Target: a volume per atom of 23.5 Å³, within 0.7 Å³, among 9 crystals that contain lanthanum. Candidates are calculated sequentially with r2SCAN+D3(BJ)-ATM in the unnamed code. For all candidates, the mean atomic mass is available in advance:

```
candidate  structure  mean atomic mass (u)
NaLaZr2O6      Fm-3m                 44.03
KLaZr2O6      P4/mmm                 45.64
La3Te2S       I4/mmm                117.33
La4Se3N2        Pnnm                 91.17
LaS        rock salt                 85.48
La2YAl3O9      P-3m1                 39.44
NaLaZr2O6       Imm2                 44.03
Ba2LaRuO6        P-1                 61.06
La4Te3N2        Pnnm                107.38
```

The search draws on a trend seen in earlier results for crystals that contain lanthanum, where a higher mean atomic mass mostly comes with a larger volume per atom.

The first candidate is NaLaZr2O6 (Imm2), with a calculated volume per atom of 13.4 Å³.

The result lies below the target. We therefore move to a higher mean atomic mass and try LaS (85.48 u), which gives 25.2 Å³.

Since the value is too high, Ba2LaRuO6 is tried next because of its lower mean atomic mass of 61.06 u. Its result is 15.6 Å³.

After three runs, the workflow stops without finding a suitable crystal. The rule that guided the search, taken together with the values obtained, places the required mean atomic mass between 61.06 u and 85.48 u. No untried candidate lies within that interval. The nearest value came from LaS, with 25.2 Å³.